Target: a product of resistivity and mean free path of 11.974 ×10⁻¹⁶ Ω m² within 0.030 ×10⁻¹⁶ Ω m² for Cd (hcp). Variable: shear strain between [0001] and [11-20]. Calculations: r2SCAN, the unnamed code. Restriction: the setting is limited to 0, +1.5, +3 and +4.5 %.

First run, at 0 %: 12.573 ×10⁻¹⁶ Ω m². Since the first run already sat at an end of the range and came out too high, every remaining candidate lies on one side of it. Next: +3 %. Result: 12.548 ×10⁻¹⁶ Ω m². The last step went the right way but not far enough, so +4.5 %, further on, is next. It gives 11.972 ×10⁻¹⁶ Ω m². The result lies within the tolerance around the target 11.974 ×10⁻¹⁶ Ω m². The search stops after three runs.